Among 12 crystals that contain cobalt, I looked for one with a maximum zone-centre phonon frequency without LO shift of 544 cm⁻¹ within 8 cm⁻¹, calculating the maximum zone-centre phonon frequency without LO shift with MACE-MPA-0 in MACE for one candidate at a time.

Earlier calculations provide the mean nearest-neighbour distance for each of the candidates. These values are collected in the table below.

```
candidate          mean nearest-neighbour distance (Å)
CoHgPt2O4 (P2/m)                                 1.982
Co2RhRu (P2/m)                                   2.409
CoNi2PdSi8 (Cm)                                  2.339
Co4AgRh (P-6)                                    2.534
Al2CoCu (P2/m)                                   2.522
V7Co (I4/mmm)                                    2.548
CoPtSiGe (Pmc2_1)                                2.329
Ti2NbCo8Cu (Pmm2)                                2.468
Ti2Co7Mo4 (R3m)                                  2.468
Fe4Co3 (R-3m)                                    2.522
CoRu2Mo (P-6m2)                                  2.600
CoReSi2 (P2_1)                                   2.349
```

Among crystals that contain cobalt, a larger mean nearest-neighbour distance has in earlier calculations mostly gone together with a lower maximum zone-centre phonon frequency without LO shift, and I relied on this to choose the next candidate. My first calculation was for CoRu2Mo, giving 200 cm⁻¹. This is too low, so I turned to a crystal with a smaller mean nearest-neighbour distance: CoHgPt2O4, whose mean nearest-neighbour distance is 1.982 Å. It gave 546 cm⁻¹. This matches the target of 544 cm⁻¹ within the tolerance, so the search ended here after two runs.